The aim is to find, among 8 crystals of space group C2/c that contain sulfur, a crystal whose formation energy is within 0.040 eV/atom of −1.049 eV/atom. Each candidate is calculated in turn with MACE-MPA-0 in MACE. The table lists the mean nearest-neighbour distance of each candidate from previous calculations.

| candidate | mean nearest-neighbour distance (Å) |
|---|---|
| La2SO6 | 1.89 |
| CsGaS2 | 2.67 |
| SnPb2TeS2 | 2.97 |
| LaNbS4 | 2.45 |
| RbFeS2 | 2.44 |
| Pb2TeS5 | 2.57 |
| LiSbS2 | 2.55 |
| NaMgAlS3 | 2.35 |

Among crystals of space group C2/c that contain sulfur, a larger mean nearest-neighbour distance has mostly gone with a higher formation energy in earlier results. The choice is guided by this.

For the first candidate, Pb2TeS5, the formation energy is −0.087 eV/atom.

The value exceeds the target, so NaMgAlS3, with a smaller mean nearest-neighbour distance of 2.35 Å, comes next and gives −1.064 eV/atom.

It is thus the crystal sought, identified after two runs.